**Search among crystals of the Cu3Au type for a specified longitudinal speed of sound**

Among 10 crystals of the Cu3Au type, a crystal with a longitudinal speed of sound of 3.25 km/s (tolerance 0.08 km/s) is sought. Candidates are calculated one after the other with PBE using CP2K. The mean atomic mass of each candidate is already known and is listed below.

\begin{tabular}{lr}
\hline
candidate & mean atomic mass (u) \\
\hline
Ti3Au & 85 \\
GaPt3 & 164 \\
VZn3 & 62 \\
Pd3Ir & 128 \\
TaHg3 & 196 \\
TaRu3 & 121 \\
AlPt3 & 153 \\
LaPb3 & 190 \\
Pd3Ge & 98 \\
La3Sn & 134 \\
\hline
\end{tabular}

In earlier results for crystals of the Cu3Au type, the mean atomic mass and the longitudinal speed of sound mostly change in opposite directions: a higher mean atomic mass is accompanied by a lower longitudinal speed of sound. The choice of candidates follows this trend.

For Ti3Au, the first candidate, a longitudinal speed of sound of 4.48 km/s is calculated.

As the value lies above the target, La3Sn is selected, having a higher mean atomic mass of 134 u. It gives 3.25 km/s.

The crystal looked for is thus identified, its result matching the target of 3.25 km/s.